A crystal with a band gap of 2.55 eV, within 0.20 eV, was searched for among 12 crystals that contain nitrogen. To this end, the band gap was computed with VASP 6.6.1, using HSE06, for one candidate at a time. All calculations were performed on geometries previously relaxed with PBEsol.

The following table gives the known mean atomic mass for each candidate.

| candidate | structure | mean atomic mass (u) |
|---|---|---|
| MgSiN2 | Pna2_1 | 20.10 |
| YIn4Sb3N8 | P3m1 | 64.10 |
| AlGa2N3 | P-3m1 | 34.74 |
| Sc2InN3 | P2_1/m | 41.13 |
| AlSb2P2N | P3m1 | 57.74 |
| ScIn2N3 | P3m1 | 52.77 |
| BN | NiAs type | 12.41 |
| Zr3N4 | Fd-3m | 47.10 |
| Y4Sc3InN8 | P2/m | 44.84 |
| Mg2CdC3N6 | C2/m | 23.42 |
| YScInN3 | Cmmm | 48.45 |
| Sc2Al3B3N8 | Pm | 19.71 |

The choice of the next candidate was based on earlier results for crystals that contain nitrogen, according to which a higher mean atomic mass is mostly accompanied by a smaller band gap.

Initially, AlSb2P2N was calculated, and its band gap was found to be 0.00 eV.

A crystal with a lower mean atomic mass was required, since the result was too low. For AlGa2N3, with 34.74 u, the calculation yielded 3.02 eV.

Fitting a straight line to the last two results pointed to a mean atomic mass of about 38.32 u. Next was Sc2InN3, with 41.13 u, the nearest available. Result: 2.35 eV.

Since this result lies within the tolerance, the search was concluded with this crystal.